Among 11 crystals that contain tellurium, we look for a band gap of 2.8 eV, within 0.1 eV. Calculations with HSE06@PBE in GPAW 26.7.0 handle one candidate at a time. The atomic positions and cells come from an earlier relaxation with LDA. The mean atomic mass of each candidate is known in advance, as the table shows:

```
candidate,structure,mean atomic mass (u)
WMo2TeO12,Imm2,43.46
Rb2TeCl6,Fm-3m,56.80
Bi5SbTe5Se4,Cm,141.37
Zn4TeSe2S,Amm2,72.39
Zn8Cd2Te3Se4S3,Pm,77.14
In2Te3,Cc,122.49
Ge3TeSeS,P3m1,76.09
MgCdTe2,P3m1,97.98
ZnCd2Te2Se,Imm2,104.06
Y4Te4SeS,Imm2,97.71
ZnCd3TeSe2S,Cm,90.03
```

Earlier results for crystals that contain tellurium show a pattern. Those with a higher mean atomic mass mostly have a smaller band gap. That helps steer the search.

Starting with Ge3TeSeS, we get 0.4 eV. This is below the target. A candidate with a lower mean atomic mass should help, and WMo2TeO12 has one, at 43.46 u. Its result is 2.8 eV. WMo2TeO12 meets the target with 2.8 eV. That took two runs.